## Selecting one of the crystals of space group C2 by its volume per atom

Which of 12 crystals of space group C2 has a volume per atom of 12.9 Å³, within 0.8 Å³? The volume per atom is calculated for one candidate at a time with PBEsol in VASP.

Known values of the mean atomic mass for the candidates are as follows.

```
candidate,mean atomic mass (u)
KCrBi2O7,56
AlGa2In3Sb6,103
WSnS5,66
LaY3Te4O4,82
RuMo,99
CsRb3O4,57
Mg2Hg2GePb3As8,109
Mg2Ag4GeSnSe8,81
Al2GaIn3Sb4As2,92
ZnCrSi,48
Mg3Zn2HgO6,42
Al2In2SbAs3,79
```

Earlier results for crystals of space group C2 show that those with a higher mean atomic mass mostly have a larger volume per atom. This guides the choice of the next candidate. We start with Al2In2SbAs3. Its volume per atom comes out as 26.9 Å³. Because the last result exceeds the target, Mg3Zn2HgO6 is taken next for its lower mean atomic mass of 42 u. Its result is 12.6 Å³. The result matches the target of 12.9 Å³ within the tolerance, and this crystal is the one sought. The search ends after two runs.